# Tuning the minimum direct gap of ZrHfSe2S2 (single layer) through the biaxial strain in its plane

Using optB86b-vdW in VASP, we search for the biaxial strain in its plane that gives ZrHfSe2S2 (single layer) a minimum direct gap of 0.492 eV, within 0.020 eV. The choice is limited to -2, -1, 0, +1 and +2 %, because runs were possible only at these settings.

The search begins at +1 %, and the result there is 0.848 eV.

Because the value is too high and one run gives no direction, a second calculation is done at 0 %. The result is 0.735 eV.

A linear estimate from the last two runs puts the target at about -2.2 %, so the next run is at -2 %, the nearest setting available. It gives 0.486 eV.

This meets the target within the tolerance, which ended the search.